The question addressed here was at which share of Nb replaced by Mo the lattice parameter c of NbN (WC type) would equal 2.858 Å to within 0.001 Å. It was answered with PET-OMAD-S calculations in UPET. The grid of settings comprised 0, 5.56, 12.5 and 25 % only.

The first run, at 25 %, gave 2.844 Å. The starting run was made at the end of the available range, and its value was too low. Only settings on one side were left, and 12.5 % was tried next. It gave 2.851 Å. The change was in the right direction but insufficient. Continuing to 5.56 % gave 2.855 Å. A straight line through the last two runs reached the target at about 0.4 %. The nearest available setting was 0 %, which gave 2.858 Å. With this result inside the tolerance, the search ended.